Setting the density of YB6 (Pm-3m) by adjusting the biaxial strain in the (001) plane

Problem: find the biaxial strain in the (001) plane for which the density of YB6 (Pm-3m) is 3.64 g/cm³, within 0.01 g/cm³. Method: calculations with r2SCAN, carried out in the unnamed code. The available settings are 0, +1.5, +3 and +4.5 %, and no other values can be run.

The search begins with a run at 0 %, which gives 3.73 g/cm³. It is known that stretching a crystal usually lowers its density. Since the value so far is too high, this points the search toward +1.5 %, and that setting gives 3.63 g/cm³. This is within the tolerance of the target, so the search ends here.